Task: find the strain along [0001] under uniaxial stress at which the density of BiFeO3 (R3c) reaches 7.793 g/cm³, within 0.008 g/cm³. Calculations with MACE-MPA-0 in MACE answer this. Runs are possible only at 0, +1, +2 and +3 %.

At 0 %, the result is 7.912 g/cm³.

The value is too high. Since stretching a crystal usually lowers its density, the next run uses +1 %, which gives 7.855 g/cm³.

The last two runs, joined by a straight line, meet the target at roughly +2.1 %. The next run is at +2 %: 7.798 g/cm³.

This is close enough to 7.793 g/cm³. The search is complete.